Which of the crystals of space group Imm2 has the desired effective hole mass?

Among 10 crystals of space group Imm2, the search is for a crystal with an effective hole mass of 2.13 mₑ, allowing 0.05 mₑ. Each candidate's effective hole mass is computed in turn with PBE in VASP.

Each candidate's minimum direct gap is known from earlier work of this kind and is shown in the following table.

```
candidate,minimum direct gap (eV)
Al3In2Sb4As,0.32
Si4GeSn,0.33
Mg3Zn5O8,1.65
CaZn2TeS2,0.86
Ge3SnSe2S2,0.47
Ta2Sn2Pb4O13,1.87
HfTi2SnO8,1.79
Al5Sb2As2P,0.64
Zn4CdTe4S,0.88
AlGa4P5,1.77
```

The choice of candidates is guided by a trend seen in earlier results for crystals of space group Imm2, in which a larger minimum direct gap is mostly accompanied by a larger effective hole mass. The first calculation, for Si4GeSn, yields 0.14 mₑ. Since the value is too low, the next candidate should have a larger minimum direct gap. HfTi2SnO8, with 1.79 eV, gives 2.10 mₑ. This crystal is therefore the one sought, and the search ends here.